## Which of the films that contain arsenic has the work function we need

Out of 12 films that contain arsenic, we want the one with a work function of 4.2 eV within 0.1 eV. The work function comes from PBE calculations in Quantum ESPRESSO 7.5, done candidate by candidate. Before starting, it helps to have the mean nearest-neighbour distance of each candidate at hand. These values come from earlier calculations:

```
candidate,crystal structure,film,mean nearest-neighbour distance (Å)
MgCuAs(001),P4/nmm,19.0 Å,2.6269
BaCuRuAs2(100),I-4m2,6.2 Å,2.5581
Ta2AsP(010),Imm2,6.8 Å,2.5233
Sc4In2AsN5(10-10),–,"11 Å, As at the surface",2.2369
Mn3AsP2(001),–,"9 Å, As at the surface",2.2988
NiAs(11-20),NiAs type,3.6 Å,2.3358
BaCoNiAs2(100),I-4m2,8.1 Å,2.5074
B4AsPN2(11-20),R3m,7.4 Å,1.6463
LaPd2As2(100),I4/mmm,4.3 Å,2.5923
AlNi2As(010),Pmc2_1,5.7 Å,2.3572
LaAs(001),rock salt,15.5 Å,3.0527
La2Au2SnAs(11-20),P-6m2,9.4 Å,2.8250
```

To pick candidates we lean on earlier results for films that contain arsenic: those with a larger mean nearest-neighbour distance mostly have a smaller work function.

We begin with AlNi2As(010) and obtain 4.6 eV. To bring the value down we choose a larger mean nearest-neighbour distance: LaPd2As2(100) has 2.5923 Å and gives 4.5 eV. Above target, so we go to MgCuAs(001), whose mean nearest-neighbour distance is larger at 2.6269 Å. Result: 3.3 eV. No crystal was found in this search. The rule we followed, read together with the values calculated so far, puts the mean nearest-neighbour distance of the wanted crystal between 2.5923 Å and 2.6269 Å. We have no untried candidate in that interval, so the search stops. Of everything computed, LaPd2As2(100) came nearest, with 4.5 eV.